### Finding the right biaxial strain in the (010) plane for a chosen volume per atom in WPN3 (Amm2)

At which biaxial strain in the (010) plane does the volume per atom of WPN3 (Amm2) reach 13.531 Å³, within 0.020 Å³? Calculations with PBEsol in CP2K 2026.2 can answer this. Runs were possible at a fixed set of settings only. These were -1, 0, +1 and +2 %.

We start at 0 %. The result is 13.355 Å³. The search tries +1 % next and gets 13.521 Å³. The reason for this choice is simple. The value was too low, and stretching a crystal usually gives it more volume. That is within the tolerance, and the search ends.